For Al2InCuO4 (P-6m2), which strain along [11-20] under uniaxial stress gives a volume per atom of 10.78 Å³, within 0.01 Å³? We answer this with calculations in VASP, using r2SCAN. Calculations can be run only at the following settings: -2.25, -1.5, -0.75 and 0 %.

We begin at 0 %, which gives 10.83 Å³. So far the result is too high. Given that stretching a crystal usually gives it more volume, the setting on the side indicated is -0.75 %, and it yields 10.77 Å³. The value lies inside the tolerance, so the search finishes with two runs.